Identifying a crystal with a specified density among crystals that contain selenium

This section reports on a search among 10 crystals that contain selenium for one with a density of 6.15 g/cm³, with a tolerance of 0.10 g/cm³. Each candidate is calculated in turn with PET-MAD-S 1.6 in UPET. The table below gives the known mean atomic mass for every candidate.

| candidate | structure | mean atomic mass (u) |
|---|---|---|
| Li2GeSeS2 | Cc | 38.27 |
| MgPb4Te3Se2 | I-4m2 | 139.38 |
| HfTiSe4 | Cmmm | 90.37 |
| Rb2Se | antifluorite | 83.30 |
| Ge2Sn2Te3Se | Cm | 105.56 |
| Ti2SeS | Imm2 | 51.69 |
| GaInTeSe | P2/m | 97.78 |
| ZnHgSe2 | R3m | 105.98 |
| Zn3CdSe4 | P3m1 | 78.05 |
| WSe3 | P-42_1m | 105.19 |

The choice among the candidates draws on earlier results for crystals that contain selenium, in which those with a higher mean atomic mass mostly also have a higher density.

1. The first candidate is Ti2SeS, whose density comes out as 5.36 g/cm³.
2. The result lies below the target. Accordingly, Zn3CdSe4 was selected, whose mean atomic mass of 78.05 u is higher. Its calculation yielded 5.36 g/cm³.
3. As the value is too low, the search moved to a higher mean atomic mass, taking GaInTeSe (97.78 u). The outcome was 6.35 g/cm³.
4. The last two results, taken on a straight line, point to a mean atomic mass of approximately 93.79 u. This is best matched among the remaining crystals by HfTiSe4, with 90.37 u. The result was 6.20 g/cm³.

The result matches the target of 6.15 g/cm³, so this is the crystal that was looked for.